Using PBEsol in VASP, we calculate the mean nearest-neighbour distance of 12 crystals that contain oxygen one at a time until one reaches 1.9724 Å, within 0.0100 Å.

The mean atomic mass is already known for every candidate and is listed below:

| candidate | mean atomic mass (u) |
|---|---|
| Cd2GeSn2O8 (C2/m) | 51 |
| Ba2BeO3 (Cmce) | 55 |
| Ag3BiO3 (R3c) | 83 |
| Li4Zr2SiGeO10 (P-4m2) | 26 |
| YAlO3 (I4/mcm) | 33 |
| Li3NbCo2O6 (C2/m) | 27 |
| Ba3Si6N2O12 (P-3) | 35 |
| BaSr3O4 (Pm-3m) | 58 |
| MnCd2O4 (I4/mmm) | 49 |
| CdSnO2 (Cm) | 66 |
| RuO2 (I4_1/amd) | 44 |
| VAg4O4 (I-4) | 61 |

Earlier results for crystals that contain oxygen show that those with a higher mean atomic mass mostly have a larger mean nearest-neighbour distance, and we use this to guide the choice of the next candidate.

We start with CdSnO2 and obtain a mean nearest-neighbour distance of 2.1305 Å.

That is too high, so the next candidate should have a lower mean atomic mass: Ba2BeO3, with 55 u, which gives 2.0186 Å.

The value is too high. A lower mean atomic mass should help, so we take Cd2GeSn2O8, whose mean atomic mass is 51 u, and obtain 1.9977 Å.

Drawing a straight line through the last two results, we expect the target near a mean atomic mass of 46 u. The closest remaining candidate is RuO2 (44 u), which yields 1.9606 Å.

Taking the last two results as points on a straight line places the target at a mean atomic mass near 46 u. With 49 u, MnCd2O4 is the nearest remaining candidate. It gives 1.9663 Å.

This is the crystal we were looking for, so the search ends here after five runs.